Finding the share of In replaced by Sc that gives InAlN2 (P3m1) a chosen band gap

This example asks at which share of In replaced by Sc the band gap of InAlN2 (P3m1) equals 0.879 eV, to within 0.100 eV. We answer it by calculations in VASP with PBEsol. Calculations are available only at the following settings: 0, 33.3, 66.7 and 100 %.

The search begins at 100 %, where the result is 3.218 eV. Since the first run already sat at one end of the range of settings and its value was too high, the remaining candidates all lie on one side of it. Of these, 66.7 % comes next, and it gives 2.592 eV.

Since the last step helped but did not go far enough, the next run is at 0 %. It gives 0.932 eV. This lies close enough to the target, and we stop here.